## Finding a crystal with a wanted electron affinity among films that contain gallium

Which of 13 films that contain gallium has an electron affinity of 4.16 eV, within 0.06 eV? We calculate the electron affinity for one candidate at a time with PBE in Quantum ESPRESSO. From earlier calculations, the candidates have these band gaps:

\begin{tabular}{lrrr}
\hline
candidate & crystal structure & film & band gap (eV) \\
\hline
ScAl2GaN4(010) & Cm & 4.9 Å & 1.688 \\
Ga2In3As4P(100) & Imm2 & 8.4 Å & 0.879 \\
Al4GaAs2P3(100) & Imm2 & 4.0 Å & 2.105 \\
Al4GaAsP4(010) & Cm & 5.9 Å & 0.430 \\
AlGa3Sb2As2(11-20) & P3m1 & 6.3 Å & 0.498 \\
AlGa2As2N(010) & Imm2 & 7.7 Å & 0.163 \\
NbGaO4(100) & Cmmm & 13.1 Å & 1.191 \\
Al3Ga2Sb5(11-20) & R3m & 4.4 Å & 1.249 \\
Ga3AlN4(11-20) & P3m1 & 4.8 Å & 1.352 \\
LiGaO2(110) & P4/mmm & 8.5 Å & 0.754 \\
Al3Ga2As2P3(100) & Imm2 & 7.9 Å & 1.318 \\
ScGaO3(001) & C2/m & 11.7 Å & 2.498 \\
Ga6AsP5(100) & C2 & 5.9 Å & 0.412 \\
\hline
\end{tabular}

Earlier results on films that contain gallium show band gap and electron affinity moving in opposite directions in most cases. So a larger band gap points to a smaller electron affinity.

First comes LiGaO2(110), with a result of 4.95 eV.

The result exceeds the target, so a larger band gap is needed. Ga3AlN4(11-20) has 1.352 eV and gives 4.16 eV.

So this crystal is the one. The search took two runs.